The question is at what biaxial strain in the (111) plane the Fermi velocity of MnCo (CsCl type) reaches 3.522 ×10⁵ m/s, to within 0.020 ×10⁵ m/s. It is answered by calculations with SCAN in VASP 6.6.1. Only -3, -1.5, 0, +1.5 and +3 % are on offer as run settings.

The first run, at 0 %, gives 3.465 ×10⁵ m/s. The result falls short of the target, but one run alone says nothing about the direction, so +3 % is tried next and gives 3.322 ×10⁵ m/s. Drawing a straight line through the last two points puts the target near −1.2 %. We run the nearest available setting, −1.5 %, and get 3.535 ×10⁵ m/s. That is within the tolerance of the target, so the search stops here after three runs.

All runs so far, in the order they were made:

| strain (%) | mean Fermi velocity (×10⁵ m/s) |
|---|---|
| 0 | 3.465 |
| 3 | 3.322 |
| −1.5 | 3.535 |